We want to know at which biaxial strain in the (0001) plane the minimum direct gap of GaIn3Se2S2 (P3m1) comes to 0.77 eV, allowing 0.03 eV either way. PBE+D3(BJ) calculations in VASP will tell us. You can only run the calculation at the following settings: -3, -2, -1 and 0 %.

We start at 0 % and get 0.58 eV.

Our first run sat at the end of the range of settings, and its value came out too low. Only settings on one side remain, so we try -2 % next, which gives 0.94 eV.

Drawing a straight line through the last two results, we expect the target at about -1.1 %. We run at the closest available setting, -1 %, and get 0.76 eV.

The result is within the tolerance, and the search is finished after three runs.

The table gives the complete set of runs described above, from first to last.

| strain (%) | minimum direct gap (eV) |
|---|---|
| 0 | 0.58 |
| -2 | 0.94 |
| -1 | 0.76 |